# Share of Sr replaced by Ca required for a target density in K2Ba3Sr3 (R3m)

The share of Sr replaced by Ca at which the density of K2Ba3Sr3 (R3m) reaches 2.28 g/cm³, within 0.02 g/cm³, is sought by calculations with PBE in VASP 6.6.1. Runs are possible only at the following settings: 0, 33.3, 66.7 and 100 %.

The initial calculation is performed at 66.7 % and yields 2.33 g/cm³.
The value exceeds the target. Since the direction is not known from a single run, a second run is made at 33.3 %, giving 2.42 g/cm³.
A linear estimate from the last two runs places the target at about 85 %. The run is made at 100 %, the nearest available setting, and gives 2.25 g/cm³.
Between the adjacent settings 66.7 % and 100 % the result passes 2.28 g/cm³, but neither run is within the tolerance. The search therefore ends with no setting found. 2.25 g/cm³, for 100 %, is the closest value, and a straight line between the two results reaches 2.28 g/cm³ at about 88 %.